Which of 16 crystals of space group I-4m2 has a volume per atom of 20.1 Å³, within 0.8 Å³? We calculate the volume per atom for one candidate at a time, with PBE in VASP.

Here are the candidates with their mean atomic mass, which is already known.

```json
[
  {"candidate": "Mg2CdS3", "mean atomic mass (u)": 42.87},
  {"candidate": "GaB2As3", "mean atomic mass (u)": 52.68},
  {"candidate": "Zn2Be3Se5", "mean atomic mass (u)": 55.27},
  {"candidate": "GaPt", "mean atomic mass (u)": 132.40},
  {"candidate": "TiMoBC2", "mean atomic mass (u)": 35.73},
  {"candidate": "Ca2Se", "mean atomic mass (u)": 53.04},
  {"candidate": "YPdF5", "mean atomic mass (u)": 41.47},
  {"candidate": "Ga2InAs3", "mean atomic mass (u)": 79.84},
  {"candidate": "MgZn2TeSe2", "mean atomic mass (u)": 73.43},
  {"candidate": "Cd3Se2S", "mean atomic mass (u)": 87.87},
  {"candidate": "Al2BAs3", "mean atomic mass (u)": 48.26},
  {"candidate": "ZrAl3B3N", "mean atomic mass (u)": 27.33},
  {"candidate": "AlCdCl2", "mean atomic mass (u)": 52.57},
  {"candidate": "In3SbAs2", "mean atomic mass (u)": 102.68},
  {"candidate": "BeCdS4", "mean atomic mass (u)": 41.61},
  {"candidate": "AlGa2As3", "mean atomic mass (u)": 65.20}
]
```

Earlier results for crystals of space group I-4m2 show a pattern. Those with a higher mean atomic mass mostly have a larger volume per atom. This guides the choice of the next candidate. First up is GaPt, with a volume per atom of 22.7 Å³. Too high. In3SbAs2 has a lower mean atomic mass, namely 102.68 u, so it comes next. It gives 31.8 Å³. This goes the wrong way. In3SbAs2 did not follow the trend, which shows that the mean atomic mass alone does not decide. We continue. To bring the value down, we need a lower mean atomic mass. AlGa2As3 has 65.20 u and gives 23.7 Å³. Draw a straight line through the last two points. It reaches the target at a mean atomic mass of roughly 48.54 u. Al2BAs3, at 48.26 u, is the closest match left. It gives 20.2 Å³. So the search has found its crystal. It took four runs.